For ZrTi2Mo2N5 (C2/m), the biaxial strain in the (001) plane is varied until the volume per atom comes to 10.17 Å³ within 0.02 Å³. Method: PBE, program: VASP. No settings other than -3, -2, -1 and 0 % can be run.

Starting at 0 %, a value of 10.43 Å³ is found.

Result so far: too high. It is known that stretching a crystal usually gives it more volume. Accordingly, −2 % was run next and gave 10.17 Å³. This falls within the tolerance, so no further settings were tried.